# Which share of Cs replaced by Na gives CsF (rock salt) the wanted Debye temperature

The target is a Debye temperature of 191.3 K for CsF (rock salt), within 10.0 K, and the setting to find is the share of Cs replaced by Na. The runs used PBEsol in Quantum ESPRESSO. Runs are possible only at 0, 25, 75 and 100 %.

I started at 100 %, which gives 478.1 K. With the first run at the limit of the range giving a value that was too high, every remaining setting lies on one side of it. Next in line was 25 %, which gave 191.7 K. This lies within the tolerance of the target, which ends the search.